This study seeks the pressure that brings the band gap of Ba2SnO4 (I4/mmm) to 2.500 eV, within 0.010 eV, by means of PBEsol calculations with CP2K. The set of settings at which runs were possible comprises 0, 1.5, 3 and 4.5 GPa and no others.

A first calculation is made at 3 GPa, giving 2.413 eV. The first value is below the target, and a single point cannot show the trend. A run at 1.5 GPa therefore follows, giving 2.326 eV. A linear estimate from the last two runs gives about 4.5 GPa. The nearest setting that can be used is 4.5 GPa, yielding 2.498 eV. With this result inside the tolerance, the search is complete after three runs in total.